Finding the pressure that gives ReMoSe3S (P3m1) the wanted lattice parameter c

The lattice parameter c of ReMoSe3S (P3m1) depends on the pressure. Target: 12.5521 Å, tolerance 0.0200 Å. Each run is an LDA calculation in SIESTA 5.4.2. Results can be obtained only for 0, 1, 2 and 4 GPa.

The first run is at 2 GPa. It gives 12.3248 Å. The value so far is too low. Since pressure usually shortens the lattice parameters, the next setting is 1 GPa. It gives 12.4265 Å.

By a straight line through the last two results, the target lies at about -0.2 GPa. Closest setting: 0 GPa. It gives 12.5534 Å. The result is close enough to 12.5521 Å. The search ends here, after three runs.